### MoN (P6_3/mmc): reaching a target volume per atom by varying the biaxial strain in the (0001) plane

The question here is at which biaxial strain in the (0001) plane the volume per atom of MoN (P6_3/mmc) reaches 9.90 Å³, within 0.04 Å³. Calculations with PBE in VASP answer it. Since the calculations can only be done at -3, -1.5, 0, +1.5 and +3 %, the question really comes down to which of these settings gets closest.

I started at 0 %, which gives 10.11 Å³. The current result is too high, and stretching a crystal usually gives it more volume. Putting those two together, the next setting to try was -3 %. It gave 9.67 Å³. A straight line through the last two runs reaches the target at about -1.4 %. The nearest setting available is -1.5 %, which gives 9.89 Å³. This is close enough to the target of 9.90 Å³, and the search ends after three runs.